In this exercise, we look for the biaxial strain in the (001) plane at which LaN (rock salt) has a density of 6.979 g/cm³, to within 0.020 g/cm³. The calculations use PBEsol+SOC in VASP. In this exercise, calculations are limited to 0, +1, +2 and +3 %.

The first run, at +1 %, gives 6.947 g/cm³.
At this point the result is too low, and stretching a crystal usually lowers its density. The search therefore continues with 0 %, which yields 7.032 g/cm³.
No setting reaches the target. The neighbouring settings 0 % and +1 % give results on either side of 6.979 g/cm³, but neither is within the tolerance. The closest is +1 %, with 6.947 g/cm³. A straight line between the two results reaches 6.979 g/cm³ at about +0.6 %.